For BiSCl (Pnma), the aim is a band gap of 1.797 eV, within 0.008 eV. The share of S replaced by Se is varied, and each setting is calculated with PBE+D3(BJ) in VASP. Runs can be carried out at 0, 25, 50, 75 and 100 %, and at no other setting.

A first run at 100 % gives 1.634 eV.

The opening run, at an outermost setting, returned a value below the target. All remaining candidates lie on one side of it. The search continues with 50 %, which gives 1.701 eV.

Since the last step fell short, the setting is pushed further to 25 %. The result is 1.716 eV.

The last change brought the value closer without reaching the target. A further step to 0 % gives 1.792 eV.

This meets the target of 1.797 eV within the tolerance. Four runs were needed in total.